For ZrHfO4 (P-4m2), the aim was to find the pressure at which the band gap reaches 6.254 eV, to within 0.008 eV. The calculations were made with HSE06@PBE in GPAW. Before these calculations, the structures were relaxed with PBEsol. As it stands, we can compute results at 0, 4, 8, 12 and 16 GPa and at no other settings.

A first run at 4 GPa gave a value of 6.269 eV.

This value is too high. As one run does not show which way to go, I tried 8 GPa next, which gave 6.231 eV. Neither 4 GPa nor 8 GPa gives a result within the tolerance, although these two settings are neighbours and their results lie on either side of 6.254 eV. Of the two, 4 GPa comes closest with 6.269 eV. Interpolating linearly between them would put 6.254 eV at about 5.6 GPa.